At which share of Pb replaced by Cd does the bulk modulus of PbF2 (fluorite) reach 96.3 GPa, to within 2.0 GPa? Calculations with PBEsol in VASP are used to find out. The choice of settings is limited to 0, 25, 50, 75 and 100 %, and no further values can be calculated.

We begin at 50 %, which gives 91.7 GPa. That is too low, and one run does not show which way to go, so a second run is made at 0 %. It gives 77.4 GPa. A straight line through the last two runs reaches the target at about 66 %. The nearest available setting is 75 %, which gives 100.1 GPa. No available setting meets the tolerance. The neighbouring settings 50 % and 75 % give results on either side of 96.3 GPa, and the closest is 75 %, at 100.1 GPa. Interpolating linearly between them, the target would be reached at roughly 64 %.